The ionisation energy of GaAlP2 (P3m1) is calculated at several values of thickness of a film with (11-20) faces with PBE+D3(BJ) in GPAW, until it reaches 5.727 eV to within 0.010 eV. Before these calculations, the structures had been relaxed using LDA. Results can only be obtained for 3.8, 5.7, 7.6 and 9.6 Å.

The first run, at 5.7 Å, gives 5.641 eV. This is too low, and a single run does not show which way to move, so a second run is made at 7.6 Å. It gives 5.609 eV. That step took the value further from the target. Trying the other side, at 3.8 Å, gives 5.732 eV. This lies within the tolerance, so the search ends here.